The objective is a minimum optical phonon frequency of 260.55 cm⁻¹ for NbSi2 (I4/mmm), to within 0.90 cm⁻¹, by adjusting the biaxial strain in the (001) plane. Each run is an LDA calculation in GPAW 26.7.0. Calculations are available only at the following settings: -0.5, 0, +0.5 and +1 %.

A first calculation at 0 % yields 267.12 cm⁻¹. The value is too high, and one run alone does not indicate the direction of change. A second run at -0.5 % gives 273.49 cm⁻¹. A straight line through the last two runs reaches the target at about +0.52 %. The nearest available setting is +0.5 %, which gives 260.66 cm⁻¹. The result agrees with the target of 260.55 cm⁻¹ within the tolerance, so no further runs are needed.